Calculations with r2SCAN in the unnamed plane-wave code are used to find which of 13 crystals of four elements has a formation energy of -0.915 eV/atom, within 0.100 eV/atom. They are made for one candidate at a time. Previous calculations provide the volume per atom for all candidates. They are shown in the table that follows.

```
candidate           volume per atom (Å³)
Zr2SiGeO8 (I-4)                   10.175
PdPt3Te5Se3 (R3)                  22.760
Ba2ScSbO6 (Fm-3m)                 13.891
Zn2GaAgS4 (I-42m)                 20.504
Hf2AlPt2Sb (I-42d)                20.503
PdPt3Si2Ge2 (Pm)                  15.694
LaLuIn2O6 (I-42m)                 13.412
Al4SiSnO10 (Amm2)                 10.064
AlInBiAs (Pm)                     30.059
Be3CdSeS3 (R3m)                   17.477
Y2TiSiO7 (Cm)                     13.873
Y2CdSiO6 (R-3)                    11.623
GaInCu2O4 (C2/m)                  12.269
```

Among crystals of four elements, a larger volume per atom has mostly gone together with a higher formation energy in earlier results, and the search makes use of this.

1. Starting with PdPt3Te5Se3, we find a formation energy of -0.250 eV/atom.
2. This is too high, so the next candidate should have a smaller volume per atom: Hf2AlPt2Sb, with a volume per atom of 20.503 Å³. It gives -1.115 eV/atom.
3. A linear estimate from the last two results places the target near a volume per atom of 21.025 Å³. The closest candidate left is Zn2GaAgS4, with 20.504 Å³. It yields -0.816 eV/atom.

The result meets the target of -0.915 eV/atom within the tolerance, and this crystal is the one sought.